Which of 14 films with (101) faces has a work function of 5.1 eV, within 0.1 eV? I calculated the work function with PBEsol in the unnamed plane-wave code, one candidate at a time. Here is the mean nearest-neighbour distance of each candidate, as found in earlier calculations.

| candidate | crystal structure | film | mean nearest-neighbour distance (Å) |
|---|---|---|---|
| Nb8Ru(101) | I4/mmm | 9.2 Å | 2.6407 |
| Nb8Au(101) | I4/mmm | 9.5 Å | 2.6960 |
| AgAu(101) | P4/mmm | 11.7 Å | 2.8538 |
| Al2Fe3Ni5(101) | – | 10 Å, Al at the surface | 2.4495 |
| CoSn2(101) | I4/mcm | 4.1 Å | 2.5954 |
| Cu2Ag3(101) | P4/nmm | 11.2 Å | 2.6189 |
| CoCuSn4(101) | P4/mmm | 7.2 Å | 2.6462 |
| Fe3Ni5Ru2(101) | – | 10 Å, Ru at the surface | 2.4657 |
| Ba3Mn6Sb2P4(101) | – | 11 Å, Sb at the surface | 2.4637 |
| Nb4Sn3(101) | I4/mmm | 10.6 Å | 2.7986 |
| Mg2TaPt3(101) | P4/mmm | 11.1 Å | 2.6905 |
| TlNi2SO(101) | – | 7 Å, O at the surface | 2.1224 |
| VO2(101) | P4_2/mnm | 4.8 Å | 1.7679 |
| Zr4AgAu(101) | P4/mmm | 12.5 Å | 2.9419 |

Earlier results offer a useful hint for films with (101) faces. Those with a larger mean nearest-neighbour distance mostly have a smaller work function, so I chose with that in mind. I started with Nb4Sn3(101), which gives 3.8 eV. The result is below the target, so I picked TlNi2SO(101), whose mean nearest-neighbour distance is smaller at 2.1224 Å. It gives 4.7 eV. A linear estimate points to a mean nearest-neighbour distance of roughly 1.8219 Å. Among the remaining crystals, VO2(101) is closest at 1.7679 Å, and its result is 5.1 eV. This is the crystal I was looking for, and the search ends after three runs.